The maximum zone-centre vibration frequency of Sc (hcp) was calculated with the unnamed plane-wave code at the r2SCAN level for several values of the share of Sc replaced by La, until a value of 150.5 cm⁻¹ was reached within 10.0 cm⁻¹. The search is limited to the values 0, 12.5, 50, 87.5 and 100 %, at which calculations can be performed.

The first calculation, performed at 100 %, yielded 72.5 cm⁻¹. The first run was performed at an end of the range of settings and fell short of the target. The remaining candidates therefore lay on one side only, and the calculation was repeated with 87.5 %, giving 118.0 cm⁻¹. The result moved toward the target without reaching it. A run at 50 %, further in the same direction, gave 171.5 cm⁻¹. Although the target of 150.5 cm⁻¹ is bracketed by the results for the neighbouring settings 50 % and 87.5 %, both deviate from it by more than the tolerance. The best agreement is found for 50 %, with 171.5 cm⁻¹. By linear interpolation, the target would be reached at roughly 65 %.

For reference, the runs discussed above are tabulated below in the order in which they were made.

\begin{tabular}{lr}
\hline
share replaced (\%) & max. vibration at Γ (cm⁻¹) \\
\hline
100 & 72.5 \\
87.5 & 118.0 \\
50 & 171.5 \\
\hline
\end{tabular}